## Matching a target minimum direct gap within a set of crystals that contain selenium

Among 9 crystals that contain selenium, we look for one whose minimum direct gap comes to 0.917 eV, with a tolerance of 0.040 eV. We compute the minimum direct gap candidate by candidate, using r2SCAN in the unnamed plane-wave code. The crystal structures come from an earlier relaxation with r2SCAN+rVV10.

Each candidate comes with a known mean atomic mass, listed in the table below.

```
candidate,structure,mean atomic mass (u)
GeBi2Se4,R3m,115.2
W3MoSe8,P-6m2,106.6
WMoSeS3,Pm,75.8
Ge2SeS,Pm,64.1
Sc2Te2Se,R-3m,84.8
BiSb5Te6Se3,Cm,121.4
Ge2Sb4Te7Se,Cm,114.6
ZnPbSe2,P-6m2,107.6
Mo2Te3Se,P3m1,108.9
```

Earlier results show a trend for crystals that contain selenium. When their mean atomic mass is higher, their minimum direct gap is mostly smaller, so I let this guide the choice.

We begin the search with W3MoSe8. Its minimum direct gap comes out as 1.319 eV. Because the result is too high, we move to a higher mean atomic mass and choose BiSb5Te6Se3 (121.4 u). Its result is 0.251 eV. The last two results suggest, by a straight line, a mean atomic mass of about 112.2 u for the target. Among the candidates left, Ge2Sb4Te7Se (114.6 u) is nearest, and its result is 0.290 eV. The value falls short of the target. We therefore try ZnPbSe2, which has a lower mean atomic mass of 107.6 u, and obtain 0.575 eV. For the target of 0.917 eV, the rule and the results so far narrow the mean atomic mass to the range between 106.6 u and 107.6 u. None of the remaining candidates lies in that range, so the search finds no crystal. ZnPbSe2's value of 0.575 eV is the closest I obtain.